At what pressure does VW4Si10 (I4/mmm) reach a lattice parameter c of 39.24 Å, within 0.02 Å? I addressed this with a series of PBE calculations in SIESTA. Calculations can be carried out only at the following settings: 0, 2, 4, 6 and 8 GPa.

My first run used 0 GPa and gave a value of 39.38 Å. The value obtained so far was too high. Since pressure usually shortens the lattice parameters, I chose 2 GPa as the next setting, which gave 39.28 Å. The result approached the target but did not reach it. Going on to 4 GPa gave 39.17 Å. For the adjacent settings 2 GPa and 4 GPa, the results enclose 39.24 Å but remain outside the tolerance. I found the closest agreement for 2 GPa, with 39.28 Å. Linear interpolation between 2 GPa and 4 GPa suggests that the target corresponds to about 2.7 GPa.

The runs discussed so far are summarised below, in the order in which I made them.

| pressure (GPa) | c (Å) |
|---|---|
| 0 | 39.38 |
| 2 | 39.28 |
| 4 | 39.17 |